To find the biaxial strain in the (001) plane at which Ba2BiSbO6 (Fm-3m) has a minimum direct gap of 4.13 eV, within 0.01 eV, a series of GLLB-SC calculations was run in GPAW 26.7.0. The geometries of the crystals come from an earlier relaxation with r2SCAN. Only the settings -1.2, 0, +1.2 and +2.4 % were available for the runs.

A first calculation at 0 % returns 4.26 eV. To learn which way the value moves, a second run is made at +2.4 %, since the result so far is too high. This run gives 4.14 eV. That value is close enough to the target of 4.13 eV, and no further runs are needed.